# Finding a target elastic constant C44 among crystals of space group P-3m1

The aim was to find which of 8 crystals of space group P-3m1 had an elastic constant C44 of 34.19 GPa, within 6.00 GPa. The elastic constant C44 was calculated for one candidate at a time with PBEsol in the unnamed code. Earlier calculations had already given the formation energy for every candidate, as shown in the following table.

```
candidate	formation energy (eV/atom)
Ti3Al2Mo	-0.382
Ti3Cu2Mo	-0.099
Sc2HfN3	-2.079
Sc2ZrN3	-2.067
Ti3MoGe2	-0.558
Ti3MoSi2	-0.632
Ti3CN2	-1.614
Zr3CN2	-1.627
```

In earlier results for crystals of space group P-3m1, those with a higher formation energy mostly had a lower elastic constant C44, and this trend guided the search. The search began with Ti3MoSi2, whose elastic constant C44 came out as 49.97 GPa. The result was above the target, and the next candidate was chosen with a higher formation energy. This was Ti3MoGe2 (-0.558 eV/atom), which gave 37.16 GPa. This was the crystal that had been looked for, and the search ended after two runs.